**Finding the pressure that gives CO2 (Pa-3) a chosen minimum direct gap**

For CO2 (Pa-3), we search for the pressure that gives a minimum direct gap of 8.780 eV, within 0.020 eV, using HSE06+D3 as implemented in VASP 6.6.1. We compute this quantity only at 0, 1, 2 and 4 GPa.

A first calculation at 0 GPa gives 8.572 eV.

The search starts at one end of the range, where the value turns out too low. The remaining settings all lie on one side, and the run with 2 GPa returns 8.791 eV.

This meets the target: 2 GPa gives 8.791 eV.

Between the runs, an interpolation gives exactly 8.780 eV at roughly 1.90 GPa.